Calculations with rigid-ion Morse in LAMMPS 22 Jul 2025 are used to find the biaxial strain in the (001) plane for which MgZn2O3 (Imm2) attains a volume per atom of 11.837 Å³, to within 0.006 Å³. The settings considered here are restricted to -1.6, -0.8, 0, +0.8 and +1.6 %.

Starting at 0 %, the calculation gives 11.809 Å³. It is known that stretching a crystal usually gives it more volume. With the current value too low, the calculation was therefore repeated at +0.8 %, which yielded 11.836 Å³. This meets the target: at +0.8 %, a value of 11.836 Å³ is obtained, after two runs in total.